This search determined the biaxial strain in the (010) plane at which the volume per atom of CuAu3Sn4 (P2/m) equalled 21.4 Å³ within 0.1 Å³, using PET-MAD-S 1.6 in UPET. Calculations could be carried out only at -2.4, -1.6, -0.8 and 0 %.

Starting at 0 %, the calculation returned 21.9 Å³.
The value so far was too high. Since stretching a crystal usually gives it more volume, the next run used −1.6 %, which gave 21.6 Å³.
The straight line through the two most recent results crossed the target near −2.67 %. At −2.4 %, the nearest available setting, the result was 21.4 Å³.
This was within the tolerance, and the search ended.

Each of the runs described above appears in the table below, in the order in which it was made.

| strain (%) | volume per atom (Å³) |
|---|---|
| 0 | 21.9 |
| −1.6 | 21.6 |
| −2.4 | 21.4 |